The question is which of 15 films with (110) faces has a surface energy of 2.58 J/m², within 0.10 J/m². The surface energy is calculated with PBE in SIESTA, for one candidate at a time. Below, the mean nearest-neighbour distance of each candidate is given. All values stem from earlier calculations.

| candidate | crystal structure | film | mean nearest-neighbour distance (Å) |
|---|---|---|---|
| BeFeNi2(110) | P4/mmm | 3.6 Å | 2.249 |
| Mg2Zn(110) | C2/c | 8.6 Å | 2.893 |
| Ta(110) | bcc | 7.0 Å | 2.811 |
| VNi2(110) | Immm | 10.2 Å | 2.449 |
| Ni2AuSn(110) | Heusler | 8.8 Å | 2.648 |
| Li(110) | fcc | 9.2 Å | 3.007 |
| Pb2TeS(110) | P4/mmm | 6.3 Å | 2.905 |
| NiRu(110) | P4/mmm | 12.8 Å | 2.545 |
| AlCuTe2(110) | I-42d | 10.8 Å | 2.609 |
| InTe(110) | rock salt | 11.1 Å | 3.098 |
| TaAl(110) | P4/mmm | 7.9 Å | 2.800 |
| IrRu(110) | P4/mmm | 11.4 Å | 2.638 |
| AlFe(110) | CsCl type | 4.0 Å | 2.566 |
| Li2LuIn(110) | Heusler | 9.6 Å | 2.923 |
| NiSi(110) | Pnma | 8.4 Å | 2.248 |

Among films with (110) faces, the mean nearest-neighbour distance and the surface energy mostly move in opposite directions. So a larger mean nearest-neighbour distance points to a lower surface energy. This guides the next choice. The first calculation is for BeFeNi2(110). Its surface energy is 2.69 J/m². The result is too high. The next candidate is VNi2(110), with a larger mean nearest-neighbour distance of 2.449 Å. It gives 2.53 J/m². So this crystal meets the target of 2.58 J/m². The search stops.